# Setting the strain along [100] under uniaxial stress to obtain a target minimum direct gap for Zr2SiGeO8 (I-4)

We want to know the strain along [100] under uniaxial stress for which the minimum direct gap of Zr2SiGeO8 (I-4) comes to 4.04 eV within 0.01 eV. Calculations with PBE, carried out in VASP 6.6.1, will tell us. You are limited to the settings -1.6, -0.8, 0, +0.8 and +1.6 %, and no runs can be made at values in between.

A first run at 0 % gives a value of 4.13 eV. Because the result is too high and a single run says nothing about the direction, we add a run at +1.6 %. The result is 4.04 eV. This lies within the tolerance of the target, so the search ends here.